**A prescribed minimum direct gap for AlIn3N4 (Cm) and the biaxial strain in the (010) plane required to reach it**

The aim is to find the biaxial strain in the (010) plane that brings the minimum direct gap of AlIn3N4 (Cm) to 0.59 eV, within 0.01 eV. This is done by a sequence of calculations with PW91 in Quantum ESPRESSO. The crystal structures had been relaxed beforehand with r2SCAN. The settings open to calculation are restricted to -2.25, -1.5, -0.75 and 0 %.

A first calculation is made at 0 %, giving 0.43 eV.

The first run was made at the outermost setting available, and the value it gave lies below the target. Only settings on one side therefore remain, and the next run is made at −1.5 %, which gives 0.59 eV.

This value lies within the tolerance of the target, so the search is concluded after two runs.